Finding the strain along [1-100] under uniaxial stress at which TiTaC2 (R-3m) reaches a target transverse strain

The aim was to find the strain along [1-100] under uniaxial stress that brings the transverse strain of TiTaC2 (R-3m) to 0.344 %, within a tolerance of 0.060 %, on the basis of PET-OMAD-S calculations carried out in UPET 0.3.1. Runs can be carried out only at -2.4, -1.2, +1.2 and +2.4 %, with no intermediate settings.

At +1.2 %, the initial run returns -0.319 %.

With the current value too low, the choice of the next setting follows from the fact that a crystal that is stretched in one direction usually shrinks across it. Accordingly, -1.2 % is calculated next and yields 0.316 %. With this result inside the tolerance, the search stops, having taken two runs in total.